This search looks for the strain along [100] under uniaxial stress at which the mean nearest-neighbour distance of Sr4InAuN2 (Amm2) equals 2.676 Å, with a tolerance of 0.001 Å. The calculations are done with PBE in SIESTA 5.4.2. The accessible settings are limited to 0, +1.2, +2.4 and +3.6 %.

Run one is made at 0 % and gives 2.674 Å.

It is established that stretching a crystal usually moves its atoms apart. With the value so far too low, the search continues at +2.4 %. The result is 2.679 Å.

By a linear estimate from the two most recent runs, the target lies at about +1.0 %. At +1.2 %, the nearest available setting, the result is 2.676 Å.

The target was 2.676 Å. This result is within the tolerance, so no further run is needed.

The table gives every run in order of execution.

| strain (%) | mean nearest-neighbour distance (Å) |
|---|---|
| 0 | 2.674 |
| 2.4 | 2.679 |
| 1.2 | 2.676 |